The question was which biaxial strain in the (001) plane brings the density of Al2AsP (P-4m2) to 3.027 g/cm³, give or take 0.006 g/cm³. I answered it with PBEsol runs in Quantum ESPRESSO. The calculations can only be done at 0, +1.5, +3 and +4.5 %, so those are the values to pick from.

At 0 %, the result was 3.069 g/cm³. So far the value is too high. Since stretching a crystal usually lowers its density, the next setting should be +3 %. It gives 2.988 g/cm³. A straight line through the last two runs reaches the target at about +1.6 %. The nearest available setting is +1.5 %. It gave 3.026 g/cm³. This lies within the tolerance of the target. The search took three runs.